# A search among crystals that contain sulfur for a specified band gap

Among 10 crystals that contain sulfur, a crystal with a band gap of 0.68 eV, within 0.05 eV, is sought. The candidates are calculated individually with HLE17 in VASP. The crystal structures had been relaxed beforehand with HSE06+D3.

The mean atomic mass of each candidate is already known and is listed below.

```
candidate            mean atomic mass (u)
Bi2Te2S (R-3m)                     141.04
Sc2Te2S (R-3m)                      75.43
SnS2 (R-3m)                         60.94
SnS2 (P6_3mc)                       60.94
P2Te2S (R-3m)                       69.84
Mg2In2Te2S3 (P-3m1)                 69.96
ZrS2 (CdI2 type)                    51.78
Mg2Al2Te2S3 (P-3m1)                 50.44
W2TeSe2S (P3m1)                    114.21
PdPt3S8 (R-3m)                      79.01
```

In earlier results for crystals that contain sulfur, the mean atomic mass and the band gap mostly move in opposite directions, so that a higher mean atomic mass tends to accompany a smaller band gap. This informs the choice of candidate.

1. The search starts with ZrS2, and the result is 1.34 eV.
2. The last value being too high, PdPt3S8 follows, with a higher mean atomic mass of 79.01 u. It returns 0.68 eV.

This is the crystal that was sought, and the search ends here.